The question was which of 12 point defects in crystals that contain oxygen had a substitution energy of 6.735 eV, within 0.300 eV. It was answered by r2SCAN calculations in the unnamed code, one candidate after another.

Values of the change in volume per atom were available from earlier calculations for all candidates. They are collected in the table below.

```
candidate  crystal structure                      defect  change in volume (%)
SrWO4                 I4_1/a  Lu-doped, cell of 24 atoms                 -6.20
Ba4Zr3O10             I4/mmm   P-doped, cell of 34 atoms                  3.96
SrTiO3                I4/mcm  Ag-doped, cell of 40 atoms                  1.11
SrBi2O6                P-31m  Ge-doped, cell of 27 atoms                 -3.38
YCuO2                   R-3m   P-doped, cell of 52 atoms                  1.69
TiZnO3                   R3c  Bi-doped, cell of 40 atoms                  3.34
LiTi2O4                 Imm2   H-doped, cell of 35 atoms                  0.19
Mg2SiSnO6                 R3   B-doped, cell of 40 atoms                  1.30
BaCu2O2             I4_1/amd  Pb-doped, cell of 30 atoms                  4.37
Si3GeO8                   C2  Sb-doped, cell of 48 atoms                  2.92
CrBO3                   R-3c  Fe-doped, cell of 40 atoms                 -0.80
BaCaTi2O6               Amm2  Sr-doped, cell of 40 atoms                 -2.14
```

Candidates were chosen using a trend seen in earlier results for point defects in crystals that contain oxygen, where a larger change in volume per atom mostly came with a higher substitution energy.

B-doped Mg2SiSnO6 was taken as the first candidate. Its substitution energy was 4.405 eV. To raise the value, a larger change in volume per atom was needed. Bi-doped TiZnO3, with a change in volume per atom of 3.34 %, came next and gave 7.862 eV. The straight line through the two latest results met the target at a change in volume per atom of about 2.67 %, and Sb-doped Si3GeO8, at 2.92 %, was the nearest candidate left. It gave 6.854 eV. This crystal met the target of 6.735 eV and was therefore the one sought.